We seek the biaxial strain in the (001) plane at which the density of Li4AgF5 (C2/m) reaches 3.987 g/cm³ within 0.006 g/cm³, using calculations with PET-MAD-S 1.6+D3(BJ) in UPET. Calculations are available only at -1.5, -0.75, 0, +0.75 and +1.5 %.

We start at +1.5 %, which gives 3.974 g/cm³.

+0.75 % is chosen next because the value is too low and stretching a crystal usually lowers its density. It gives 4.004 g/cm³.

No setting meets the tolerance. The target 3.987 g/cm³ lies between the results for the neighbouring settings +0.75 % and +1.5 %, and neither is close enough. The closest is +1.5 %, with 3.974 g/cm³. Linear interpolation reaches the target at about +1.17 %.